This search looked for a minimum direct gap of 0.696 eV, within 0.070 eV, among 11 sheets that contain arsenic. The minimum direct gap was computed candidate by candidate with PBE+D3(BJ) in the unnamed code. Earlier calculations had already given the mean nearest-neighbour distance for every candidate. These values are shown in the table.

```
candidate,form,mean nearest-neighbour distance (Å)
In2Bi2As3Br3,single layer,2.7299
SiGe5AsP5,2 layers,2.3440
TiAsCl,2 layers,2.5041
LuTlAsCl,single layer,2.8194
GeAsSe,3 layers,2.4113
AsPS3,4 layers,2.1690
As2O3,single layer,1.8112
As2Te3,3 layers,2.7432
As2Se3,3 layers,2.5322
CaAsTe3,2 layers,2.6909
Hg3AsSe3SI,3 layers,2.5264
```

The search drew on earlier results for sheets that contain arsenic, in which a larger mean nearest-neighbour distance mostly coincided with a smaller minimum direct gap. The first calculation, for Hg3AsSe3SI, returned 0.774 eV. The result lay above the target. The next candidate, CaAsTe3, had a larger mean nearest-neighbour distance (2.6909 Å) and gave 0.813 eV. The result for CaAsTe3 moved away from the target, against the rule of thumb, so the mean nearest-neighbour distance was not all that counted. The search continued. Since the value exceeded the target, In2Bi2As3Br3 was chosen for its larger mean nearest-neighbour distance of 2.7299 Å. Its result was 0.764 eV. It matched 0.696 eV within the tolerance, which identified it as the crystal looked for. The search took three runs.